# Determination of the biaxial strain in the (001) plane at which Ni7PdSi8 (Cm) attains a prescribed volume per atom

At which biaxial strain in the (001) plane does the volume per atom of Ni7PdSi8 (Cm) come to 11.953 Å³, within 0.020 Å³? Calculations with PBEsol, carried out in VASP, are used to answer this. The settings for which runs can be made are limited to -3, -2, -1 and 0 %. Values between or beyond these cannot be calculated.

A first run is made at -1 %. It gives 12.067 Å³. With the value too high, the choice of the next setting follows from physics: stretching a crystal usually gives it more volume. The run at -3 % gives 11.861 Å³. Drawing a straight line through the last two points puts the target near -2.1 %. The next run is therefore made at -2 %, the nearest available setting, and gives 11.958 Å³. The result agrees with the target of 11.953 Å³ within the tolerance, so the search is complete after three runs.